Target: a maximum zone-centre phonon frequency without LO shift of 736 cm⁻¹, within 20 cm⁻¹. Candidates: 9 crystals that contain germanium. Method: MACE-MPA-0 in MACE 0.3.16, one candidate per run. For each candidate, the known mean atomic mass is given below.

```
candidate	structure	mean atomic mass (u)
Ti3Ir3Si2Ge	P-62m	94.3
GeSiC2	P-4m2	31.2
SiGe2SnO8	Pmmm	35.0
Pd6Si2Ge	P-62m	85.3
Ge7C	Cm	65.1
GeTe	R3m	100.1
Al4Ge	R-3m	36.1
Sc2GeSnO6	R3	37.7
Pd5PtGe3	Amm2	105.0
```

In earlier results for crystals that contain germanium, a lower maximum zone-centre phonon frequency without LO shift mostly comes with a higher mean atomic mass. Candidates are chosen with this in mind.

For Pd6Si2Ge, the first candidate, the maximum zone-centre phonon frequency without LO shift is 341 cm⁻¹. Since the value is too low, we try GeSiC2. Its mean atomic mass of 31.2 u is lower. The result is 733 cm⁻¹. The result is close enough to 736 cm⁻¹, so this is the crystal looked for.